Locating a wanted formation energy among crystals of three elements

To find a formation energy of -1.999 eV/atom, within 0.080 eV/atom, among 13 crystals of three elements, we evaluate the candidates one at a time with RPBE in GPAW. Earlier calculations give the mean nearest-neighbour distance of each candidate, as the table below lists.

```
candidate              mean nearest-neighbour distance (Å)
SiGe2Sn (P-4m2)                                      2.540
NbNiPt (Imm2)                                        2.719
Ge4Te3S (Pm-3m)                                      2.971
Ru4Si3Sn (R3)                                        2.468
AlCuIr (half-Heusler)                                2.487
TiSi2O6 (C222)                                       1.667
NbPtRu2 (Heusler)                                    2.727
AlInO3 (R3c)                                         1.969
In2SbP (P3m1)                                        2.682
Ru4Si3C (R3)                                         2.216
TaNbC2 (P4/mmm)                                      2.246
NbAlRu2 (Heusler)                                    2.690
HfRuN2 (P4/mmm)                                      2.231
```

Earlier results for crystals of three elements show that those with a larger mean nearest-neighbour distance mostly have a higher formation energy, and this guides the choice of the next candidate. The search starts with Ru4Si3Sn, whose formation energy comes out at -0.363 eV/atom. That is too high, so the next candidate has a smaller mean nearest-neighbour distance: TiSi2O6, at 1.667 Å. It gives -2.661 eV/atom. A linear estimate calls for a mean nearest-neighbour distance of about 1.898 Å. The nearest candidate still untried is AlInO3, at 1.969 Å, and its result is -2.008 eV/atom. This meets the target of -1.999 eV/atom, so this crystal is the one sought.